Selecting crystals that contain cadmium by their band gap: a worked example

Goal: among 11 crystals that contain cadmium, find one whose band gap is 1.32 eV within 0.10 eV. Method: PW91 calculations in VASP, one candidate after another. Before these calculations, the structures had been relaxed with PBEsol, which is a different method. The mean atomic mass is known for all candidates and is given below.

| candidate | structure | mean atomic mass (u) |
|---|---|---|
| CaCd2BiAs | P3m1 | 110 |
| Ti2ZnCdO6 | R3 | 37 |
| CdCuSeS | R3m | 72 |
| MnCdBi2 | P4/nmm | 146 |
| CdSO4 | Pmn2_1 | 35 |
| CdHgTeS | P3m1 | 118 |
| Cd2Co | Fddd | 95 |
| CdHF | half-Heusler | 44 |
| Cd10Te8SeS | Pm | 113 |
| Zn5CdTe5Se | P3m1 | 96 |
| Cd5Te4Se | R3m | 115 |

For crystals that contain cadmium, earlier results give a useful rule: when the mean atomic mass is higher, the band gap is mostly smaller. The choice below follows this rule.

The first calculation is for MnCdBi2 and gives 0.00 eV. To raise the result, we choose a lower mean atomic mass. The candidate CaCd2BiAs (110 u) gives 0.00 eV. The result is below the target. The next choice is a crystal with a lower mean atomic mass: CdCuSeS, at 72 u. It gives 0.00 eV. The value is short of the target, so a crystal with a lower mean atomic mass comes next. For CdSO4, with 35 u, the result is 3.40 eV. Too high. Following the rule of thumb, we pick CdHF, with a higher mean atomic mass of 44 u. The result is 2.23 eV. No crystal was found. To see why the search stops, compare two facts. First, the results so far and the search rule require a mean atomic mass between 44 u and 72 u. Second, none of the candidates not yet tried lies in that range. The result nearest to the range was 2.23 eV, for CdHF.